# Finding the number of layers that gives WSe2 (P6_3/mmc) a chosen electron affinity

Here the number of layers serves as the setting to be tuned. The goal is an electron affinity of 3.48 eV for WSe2 (P6_3/mmc), within 0.02 eV, as calculated with HSE06@PBE in GPAW. The geometries used here come from an earlier relaxation with PBE+D3(BJ). The calculations are available only at the following settings: 1, 2, 3 and 4 layers.

The initial setting is 2 layers. It gives 3.37 eV. This value is too low. A single run does not show which way to go, so a second run is made at 3 layers. It gives 3.48 eV. This result lies within the tolerance, so the search ends here.